### Reaching a target mean nearest-neighbour distance in GaAlP2 (R3m) by adjusting the strain along [1-100] under uniaxial stress

Which strain along [1-100] under uniaxial stress gives GaAlP2 (R3m) a mean nearest-neighbour distance of 2.3601 Å, within 0.0010 Å? Calculations with PET-OMAD-S, carried out in UPET, settle this. The accessible settings are limited to -3, -1.5, 0, +1.5 and +3 %.

The initial run is made at +3 % and gives 2.3645 Å. The value so far is too high. It is known that stretching a crystal usually moves its atoms apart. The next run therefore uses 0 %, which gives 2.3603 Å. The target is reached at 0 %, where the value is 2.3603 Å. Altogether two runs were made.